# Finding the share of Nb replaced by Ta that gives LiNbGeO5 (Pnma) the wanted lattice parameter c

The aim of this search is the share of Nb replaced by Ta that brings the lattice parameter c of LiNbGeO5 (Pnma) to 7.6933 Å within 0.0020 Å. All runs use SevenNet-l3i5 in SevenNet. I have set up calculations at 0, 25, 50, 75 and 100 % only. Settings between these values are not possible.

At 0 % I get 7.6444 Å. First run: extreme setting, value too low. Remaining settings lie on one side. Run at 25 % gives 7.6555 Å. The change was in the right direction but too small. At 50 %, further along, the result is 7.6672 Å.

The direction was right, but the step was too short. The next run, further on at 75 %, gives 7.6807 Å. Fitting a line to the last two runs puts the target at about 98 %, so I went to 100 % as the nearest setting. It gives 7.6941 Å. This result lies within the tolerance, and I ended the search at this point.